The task is to find, among 10 crystals of four elements, a crystal whose density is 2.508 g/cm³ within 0.100 g/cm³. Calculations with MACE-MPA-0 in MACE treat one candidate after another.

For every candidate, the mean atomic mass is known in advance:

```
candidate           mean atomic mass (u)
Li4VCO6 (C2)                        15.6
Sc2AlInO6 (R3)                      32.8
La2ScFeSe6 (Fm-3m)                  85.2
LiAl4Cu3O8 (C2)                     27.1
Zr2SiGeO8 (Cmm2)                    34.3
Ti2GeSnO8 (P3)                      34.6
Ce2AlBiO6 (P4/mmm)                  61.2
Sc2Al5InO12 (R3)                    26.6
Al2Ga3Bi2As3 (R3m)                  90.6
AlAg2BS4 (I-4)                      47.7
```

For crystals of four elements, previous calculations show a trend: the mean atomic mass and the density mostly rise together. A higher mean atomic mass therefore suggests a higher density.

For Zr2SiGeO8, calculated first, the result is 5.193 g/cm³. To lower the result, we choose Sc2Al5InO12, whose mean atomic mass of 26.6 u is lower. The calculation gives 4.456 g/cm³. This is too high, so a crystal with a lower mean atomic mass is next: Li4VCO6, with 15.6 u. It gives 2.517 g/cm³. Its value matches the target of 2.508 g/cm³ within the tolerance, so this is the crystal the search looked for.